**Searching crystals of space group Amm2 for a target Debye temperature**

The aim is a Debye temperature of 210 K, within 10 K, among 9 crystals of space group Amm2. Each candidate gets its own PET-OMAD-S calculation in UPET.

The table below collects the mean nearest-neighbour distance of each candidate, known from previous calculations.

```
candidate	mean nearest-neighbour distance (Å)
Al2In2BiAs3	2.5547
Ca2GaSb	2.9592
Mo6BC3	2.2498
Ti2VPd3Ge3	2.5232
La2SiGe	2.8467
La2CdGe	3.0023
ZrHfTi2N2	2.1272
WMoSi3Ge	2.6035
ZrNb3CN3	2.1683
```

For crystals of space group Amm2, past results show a larger mean nearest-neighbour distance usually together with a lower Debye temperature. Candidates are picked accordingly. Mo6BC3 is calculated first and gives 525 K. Too high. Next is La2SiGe, which has a larger mean nearest-neighbour distance (2.8467 Å), giving 217 K. Found it. This crystal meets the tolerance after two runs.